I sought the biaxial strain in the (100) plane at which the density of Zr3HfO8 (I-42m) reaches 6.92 g/cm³ within 0.01 g/cm³, using PET-OMat-S calculations in UPET. Calculations can be carried out only at the following settings: -0.75, 0, +0.75 and +1.5 %.

I began at 0 % and obtained 6.99 g/cm³.

It is known that stretching a crystal usually lowers its density. As my value so far was too high, I moved to +0.75 %, where the calculation gave 6.91 g/cm³. The result agrees with the target within the tolerance, and the search was complete after two runs.